Which of 14 crystals that contain bismuth has a formation energy of -1.24 eV/atom, within 0.05 eV/atom? The formation energy is calculated with PBEsol in the unnamed code, one candidate at a time.

The table gives the known mean atomic mass of every candidate.

| candidate | structure | mean atomic mass (u) |
|---|---|---|
| In3Ag3BiSb | Pmm2 | 124.9 |
| LiBiSe3 | R-3c | 90.6 |
| VRuBi2O6 | P4/mmm | 66.6 |
| Bi2S3 | Pnma | 102.8 |
| Cd2BiCl | R3m | 117.3 |
| Bi4Se3 | R-3m | 153.3 |
| MgCuBi | half-Heusler | 98.9 |
| NaBiS2 | Cccm | 74.0 |
| CaMnBi2 | P4/nmm | 128.2 |
| Li9BiSb2 | Immm | 42.9 |
| KLaTaBiO6 | P4mm | 66.4 |
| Gd4BiSbS4 | P4/mmm | 108.8 |
| Pt2Bi3 | P6_3/mmc | 203.4 |
| CdBiBrO2 | P2_1/m | 86.7 |

Guide for the choice: in earlier results for crystals that contain bismuth, the formation energy was mostly higher where the mean atomic mass was higher.

KLaTaBiO6 comes first and gives -2.49 eV/atom.

Too low, so next comes a crystal with a higher mean atomic mass: CaMnBi2, at 128.2 u. It gives -0.22 eV/atom.

From the last two results, a linear estimate puts the target near a mean atomic mass of 100.4 u. The next candidate is therefore MgCuBi, with 98.9 u. It gives -0.13 eV/atom.

MgCuBi breaks the rule of thumb: its result lies further from the target, so more than the mean atomic mass plays a part. Since that is too high, NaBiS2, with a lower mean atomic mass of 74.0 u, is next. Result: -0.77 eV/atom.

The linear estimate is a mean atomic mass of about 55.7 u. Of the remaining candidates, VRuBi2O6 comes closest with 66.6 u, and it gives -1.25 eV/atom.

This crystal is the one sought, and the search ends here.